The goal is a mean nearest-neighbour distance of 1.929 Å for V3WO8 (Cmmm), within 0.001 Å. We look for the biaxial strain in the (001) plane that gives it. The runs use r2SCAN in VASP. There are runs at -2, -1, 0, +1 and +2 %. Those are the only settings we can use.

We start at 0 %. The result is 1.924 Å.

Right now we are too low. From physics, stretching a crystal usually moves its atoms apart. So the next run should use +1 %. That run gives 1.929 Å.

This meets the target 1.929 Å within the tolerance. No more runs are needed.